Goal: among 10 crystals of space group Pmm2 that contain silicon, find one with a volume per atom of 11.20 Å³ within 0.20 Å³. The volume per atom is computed with PBEsol in VASP for one candidate after another. The mean atomic mass of each candidate is known in advance, as listed here.

| candidate | mean atomic mass (u) |
|---|---|
| NbMoSiC | 57 |
| ZrHfV2Si2Ge2 | 72 |
| TiNbV2Si4 | 44 |
| ZrHf2TaSi4 | 93 |
| Ni7PtSi4 | 60 |
| V2SiSnH2 | 42 |
| BSi2N | 20 |
| NbW3Si4 | 95 |
| TiVSiGe | 50 |
| SiSn2C | 69 |

For crystals of space group Pmm2 that contain silicon, earlier results link a higher mean atomic mass to a larger volume per atom in most cases. That guided which candidate I took.

1. First run: ZrHf2TaSi4, giving 16.85 Å³.
2. Since the result is above the target, I picked a crystal with a lower mean atomic mass: TiVSiGe, at 50 u. It gives 14.27 Å³.
3. The value lies above the target, which points to a lower mean atomic mass. The next candidate is V2SiSnH2, with 42 u, and it yields 11.03 Å³.

That is within tolerance of the target, so this is the crystal the search was for.